Goal: among 11 crystals of four elements, find one with a density of 9.995 g/cm³ within 0.200 g/cm³. Each candidate is calculated in turn with PET-OMat-S using UPET.

The table below lists the mean atomic mass of each candidate, which is already known.

```json
[
  {"candidate": "Sc3Al3Ga2N8", "structure": "Pm", "mean atomic mass (u)": 29.21},
  {"candidate": "CrMoSe2C2", "structure": "P2/m", "mean atomic mass (u)": 54.99},
  {"candidate": "Ti2CrWC4", "structure": "R-3m", "mean atomic mass (u)": 47.45},
  {"candidate": "Rb2LiVS4", "structure": "Fddd", "mean atomic mass (u)": 44.63},
  {"candidate": "AlGa3As2P2", "structure": "R3m", "mean atomic mass (u)": 55.99},
  {"candidate": "AlGaIn2As4", "structure": "Fmm2", "mean atomic mass (u)": 78.25},
  {"candidate": "ZnCd3SeS3", "structure": "Ima2", "mean atomic mass (u)": 72.22},
  {"candidate": "ScRe2SiC", "structure": "Cmcm", "mean atomic mass (u)": 91.49},
  {"candidate": "Ti3Al2W3C4", "structure": "P3m1", "mean atomic mass (u)": 66.43},
  {"candidate": "Al4InAs2P3", "structure": "R3m", "mean atomic mass (u)": 46.55},
  {"candidate": "Ta3Nb3P2C4", "structure": "R32", "mean atomic mass (u)": 77.63}
]
```

Among crystals of four elements, earlier results show that a higher mean atomic mass mostly goes with a higher density, and the choice follows this. Starting with AlGa3As2P2 gives 4.180 g/cm³. With the value too low, ScRe2SiC is tried next for its higher mean atomic mass of 91.49 u. Result: 10.074 g/cm³. The search ends here, after two runs: this crystal meets the target, 9.995 g/cm³.